To find a crystal with a band gap of 1.471 eV within 0.100 eV among 9 crystals that contain nitrogen, candidates are calculated one after another with PBE+D3 in Quantum ESPRESSO.

Values of the volume per atom, known from earlier calculations, are given for each candidate in the table below.

| candidate | structure | volume per atom (Å³) |
|---|---|---|
| AlB3N4 | Pmm2 | 10.37 |
| AlN | P6_3/mmc | 9.84 |
| Al3GaIn2N6 | P31m | 12.33 |
| B4P3N | P-43m | 10.08 |
| GaBSbN | P-6m2 | 18.27 |
| InN | wurtzite | 15.72 |
| Al2GaN3 | P3m1 | 10.87 |
| Al4P3N | P-43m | 17.43 |
| GaN | zinc blende | 11.57 |

Earlier results for crystals that contain nitrogen show that those with a larger volume per atom mostly have a smaller band gap, and this guides the choice of candidates. GaN comes first and gives 1.670 eV. A value that is too high calls for a larger volume per atom, so Al3GaIn2N6, whose volume per atom is 12.33 Å³, is calculated next, giving 1.504 eV. With this result the crystal sought is found, and no further candidates are examined.